This part of the data set looks for a crystal among 12 crystals that contain chlorine whose volume per atom is 21.660 Å³, to within 0.700 Å³. Candidates are calculated one after the other with PBE in GPAW. The following table lists the candidates together with their mean atomic masses, which were available beforehand.

```
candidate           mean atomic mass (u)
CsRbSn4Br5Cl5 (P1)                  79.4
RbClO4 (F-43m)                      30.8
K2WCl2F4 (P4/mmm)                   45.4
K2ReI4Cl2 (I4/mmm)                  93.7
RbNaICl (P4mm)                      67.7
Rb4Br3Cl (Pm-3m)                    77.1
TiBrCl (P4/nmm)                     54.4
Rb2PdCl4 (P4/mmm)                   59.9
CsPbCl3 (I4/mcm)                    89.3
GaHgS2Cl (P2/m)                     74.0
CsLiBrCl (R3m)                      63.8
HfBrCl (P4/nmm)                     97.9
```

In earlier results for crystals that contain chlorine, a larger volume per atom mostly appears together with a higher mean atomic mass, and the search used this relation to decide which candidates to calculate.

For CsLiBrCl, the first crystal tried, the result is 30.985 Å³. Since the value lies above the target, the search moves to a lower mean atomic mass and takes K2WCl2F4 (45.4 u), which yields 22.003 Å³. This crystal is therefore the one the search was looking for, found after two runs.